At which share of Al replaced by In does the Poisson's ratio of AlP (zinc blende) reach 0.285, within 0.001? We answer this with WC calculations in SIESTA. The choice of settings is limited to 0, 25, 50, 75 and 100 %.

The first run, at 0 %, gives 0.271.

The first result, taken at an end of the range, was too low. This leaves only one direction open. Running with 25 % gives 0.279.

Fitting a straight line to the last two results puts the target near 44 %. The run at 50 %, the nearest setting, gives 0.285.

This meets the target of 0.285 within the tolerance, and the search stops.